Search among crystals that contain magnesium for a target elastic constant C12

The aim was to find which of 12 crystals that contain magnesium had an elastic constant C12 of 34.96 GPa, within 4.00 GPa. The elastic constant C12 was calculated for one candidate at a time with SevenNet-0 in SevenNet. Values of the mean nearest-neighbour distance were available from earlier calculations for all candidates. They are collected in the table below.

\begin{tabular}{lrr}
\hline
candidate & structure & mean nearest-neighbour distance (Å) \\
\hline
Mg2Cd3SeS4 & R3m & 2.522 \\
MgMn2Co & F-43m & 2.599 \\
MgSb2O6 & P-42\_1m & 1.962 \\
Mg2Si & antifluorite & 2.755 \\
MgZnCd3Te5 & R3m & 2.795 \\
Mg2SeS & R3m & 2.504 \\
MgZn4CdO6 & P3m1 & 2.012 \\
MgRuBiP & R3m & 2.513 \\
Mg2Ge & antifluorite & 2.779 \\
Mg2ZrTiO6 & R3 & 2.011 \\
MgCoO2 & P3m1 & 1.991 \\
Mg2Sn & antifluorite & 2.951 \\
\hline
\end{tabular}

The choice of the next candidate was guided by earlier results for crystals that contain magnesium: in these, a larger mean nearest-neighbour distance was mostly found together with a lower elastic constant C12.

The first calculation, for MgCoO2, gave an elastic constant C12 of 101.54 GPa.

The result was above the target, and the next candidate was chosen with a larger mean nearest-neighbour distance. This was MgMn2Co (2.599 Å), which gave 44.75 GPa.

From the last two results, a straight line pointed to a mean nearest-neighbour distance of about 2.704 Å. The remaining crystal closest to this was Mg2Si, with 2.755 Å. Its result was 40.76 GPa.

To bring the value down, a larger mean nearest-neighbour distance was needed. MgZnCd3Te5, with a mean nearest-neighbour distance of 2.795 Å, came next and gave 28.35 GPa.

The value fell short of the target, so the search moved to a smaller mean nearest-neighbour distance, taking Mg2Ge (2.779 Å). It gave 33.46 GPa.

The value was within the tolerance, so this crystal was taken as the result of the search.